We want to find the strain along [100] under uniaxial stress at which Ta3NbP4 (Pm) has a volume per atom of 16.120 Å³, allowing a tolerance of 0.010 Å³. The calculations use PBE in GPAW 26.7.0. Only the settings -2.4, -1.2, 0, +1.2 and +2.4 % were available for the runs.

The initial setting is 0 %, and it gives 16.295 Å³. Because stretching a crystal usually gives it more volume, a result that is too high tells us which side of the range to try next. We therefore choose -1.2 % and obtain 16.212 Å³. Drawing a straight line through the two most recent points gives roughly -2.5 % for the target. The closest setting we can use is -2.4 %, and it yields 16.122 Å³. This is within the tolerance, and the search ends with three runs in total.

The table below lists all runs described above, in the order in which they were made.

```
strain (%)  volume per atom (Å³)
0                         16.295
-1.2                      16.212
-2.4                      16.122
```